This memo describes a search among 12 crystals of two elements for one with a Debye temperature of 265 K, within 20 K. Candidates are calculated one by one with r2SCAN+rVV10 in VASP.

Earlier calculations provide the mean nearest-neighbour distance for each candidate. These values are given in the following table.

```
candidate           mean nearest-neighbour distance (Å)
Ag3Pd (P-6m2)                                     2.829
YN (rock salt)                                    2.443
Au3Pd (P-6m2)                                     2.840
TaSi2 (P6_222)                                    2.565
ScN (zinc blende)                                 2.111
SiGe7 (P-43m)                                     2.426
GaSb (zinc blende)                                2.646
Ru3Mo (Cu3Au type)                                2.704
HgPd3 (Cu3Au type)                                2.830
CdO (rock salt)                                   2.354
SnSb (rock salt)                                  3.056
TiN (rock salt)                                   2.116
```

Within crystals of two elements, earlier results show a lower Debye temperature for most of those with a larger mean nearest-neighbour distance. This serves as a guide in choosing among the candidates. A first calculation, for TiN, gives 954 K. With the result too high, a candidate with a larger mean nearest-neighbour distance is selected, namely SnSb at 3.056 Å. It yields 230 K. With the result too low, a candidate with a smaller mean nearest-neighbour distance is selected, namely HgPd3 at 2.830 Å. It yields 220 K. The value for HgPd3 departs from the target in the direction opposite to that expected. Factors other than the mean nearest-neighbour distance are therefore involved. The search is continued. To raise the result, the next crystal has a smaller mean nearest-neighbour distance: Ag3Pd, at 2.829 Å. Its calculation gives 255 K. This is the crystal that was sought, and the search ends.